To find which of 8 crystals of space group C2/m reaches an effective hole mass of 0.46 mₑ within 0.05 mₑ, candidates are calculated in turn with r2SCAN+D4 in VASP 6.6.1. Earlier calculations provide the band gap for every candidate. These values are collected in the following table.

```
candidate,band gap (eV)
Cd3Bi2S2Cl8,3.042
AlSe,1.560
Hg3Bi2S2Cl8,3.371
Mg3Bi2S2Cl8,2.254
BiBr,0.866
BiCl,0.748
BiI,0.982
Zn3Bi2S2Cl8,3.038
```

Among crystals of space group C2/m, a larger band gap has mostly gone together with a larger effective hole mass in earlier results, and the search uses this as a guide. The search starts with Mg3Bi2S2Cl8. Its calculated effective hole mass is 2.54 mₑ. To bring the value down toward the target, we move to a smaller band gap with BiCl, whose band gap is 0.748 eV. Its result is 0.33 mₑ. Joining the last two results with a straight line points to a band gap of about 0.837 eV. Among those still untried, BiBr (0.866 eV) is nearest, and its result is 0.47 mₑ. This crystal meets the requirement, and the search is complete after three runs.